**Searching among films that contain oxygen for a target ionisation energy**

To find the crystal among 11 films that contain oxygen whose ionisation energy is 8.08 eV, within 0.10 eV, the candidates were calculated one by one with the unnamed plane-wave code at the HSEsol level. All calculations were done on structures that had previously been relaxed with PBE. The following table summarises the band gap of each candidate as known from earlier calculations.

| candidate | crystal structure | film | band gap (eV) |
|---|---|---|---|
| AgReO4(001) | I4_1/a | 11.6 Å | 3.853 |
| TiO2(110) | C2/m | 3.6 Å | 4.749 |
| MgTiO3(0001) | R-3 | 14.0 Å | 3.745 |
| CoAgO2(11-20) | P6_3/mmc | 4.3 Å | 1.402 |
| SiO2(100) | – | 8 Å, O at the surface | 6.444 |
| TiWO5(100) | Pmn2_1 | 3.8 Å | 4.247 |
| SnSiO4(010) | – | 10 Å, O at the surface | 2.684 |
| Ta2O5(010) | Pmmn | 19.7 Å | 2.443 |
| AlInCu2O4(11-20) | P-3m1 | 6.2 Å | 1.679 |
| Si2SO3(100) | – | 8 Å, S at the surface | 1.598 |
| ZnAlInO4(11-20) | R3m | 4.9 Å | 2.627 |

The choice of candidates was guided by earlier results for films that contain oxygen, which show that those with a larger band gap mostly have a higher ionisation energy as well.

The search begins with MgTiO3(0001), for which the calculation gives 5.22 eV. The result is too low, which points to a larger band gap. The next candidate is therefore SiO2(100), with a band gap of 6.444 eV, and it gives 10.01 eV. The result is too high, which points to a smaller band gap. The next candidate is therefore TiO2(110), with a band gap of 4.749 eV, and it gives 8.64 eV. According to a straight line through the last two results, a band gap of about 4.056 eV should meet the target. The closest of the remaining crystals is TiWO5(100), with 4.247 eV, which gives 8.10 eV. TiWO5(100) meets the target with 8.10 eV, so the search ends after four runs.